There are 9 crystals of space group P6_3/mmc to choose from, and the one wanted has a bulk modulus of 168 GPa, to within 8 GPa. Its bulk modulus is found by calculations with LDA in the unnamed plane-wave code, done for one candidate after another.

The following table shows the volume per atom of the candidates, which is known from earlier calculations.

```
candidate,volume per atom (Å³)
Na2MgHg,24.63
Al,15.87
Na2MgZn,23.61
TaC,12.62
NbPbS2,20.85
MnPtGe,13.89
Na2MgCd,25.76
ScAlO3,10.02
TaPbS2,20.76
```

For crystals of space group P6_3/mmc, previous calculations suggest that a larger volume per atom usually goes together with a smaller value of the bulk modulus. The search made use of this trend. The first candidate is Na2MgZn, and its bulk modulus comes out as 23 GPa. Since the result is below the target, a crystal with a smaller volume per atom is chosen next. This is MnPtGe, whose volume per atom is 13.89 Å³, and it gives 165 GPa. This is within the tolerance of the target, so this crystal is the one that was looked for.